**Crystals of space group P1 with a prescribed shear modulus**

The target is a shear modulus of 73.05 GPa, within 2.00 GPa, among 11 crystals of space group P1. Each candidate is calculated in turn with MACE-MPA-0+D3(BJ), using MACE. From earlier calculations, the mean nearest-neighbour distance of every candidate is already known:

| candidate | mean nearest-neighbour distance (Å) |
|---|---|
| Al5GaIn2O12 | 1.8287 |
| P8Se11O | 2.2110 |
| Na2ZnSnO4 | 2.1472 |
| HfSiGe2N4O2 | 1.7603 |
| TiVP4O14 | 1.5742 |
| ZrHfBr6Cl2 | 2.5001 |
| MgZn3Si2Ge2O12 | 1.7559 |
| Al4Ga2Sb3AsP2 | 2.4312 |
| Zn2Ag4Si2S7O | 2.1533 |
| Y2AlGa2InN6 | 1.9904 |
| AlGa5Sb2As4 | 2.4890 |

In earlier results for crystals of space group P1, crystals whose mean nearest-neighbour distance is larger mostly had a lower shear modulus. The search follows this rule within the family. A first calculation, for Al4Ga2Sb3AsP2, yields 33.04 GPa. The value is below the target. A candidate with a smaller mean nearest-neighbour distance, Al5GaIn2O12 at 1.8287 Å, gives 74.32 GPa. With this result, the crystal sought has been found, and the search stops after two runs.